### In5Bi3 (I4/mcm): the density as a function of the pressure

For In5Bi3 (I4/mcm), the density is to be brought to 8.554 g/cm³, within 0.040 g/cm³, by varying the pressure. Calculations with PBE in VASP 6.6.1 supply the values. Only the settings 0, 1, 2 and 4 GPa can be computed.

Starting at 0 GPa, the calculation returns 8.326 g/cm³. It is established that pressure raises the density. With the value so far too low, the search continues at 1 GPa. The result is 8.558 g/cm³. With the target at 8.554 g/cm³, the result falls within the tolerance. The search therefore stops.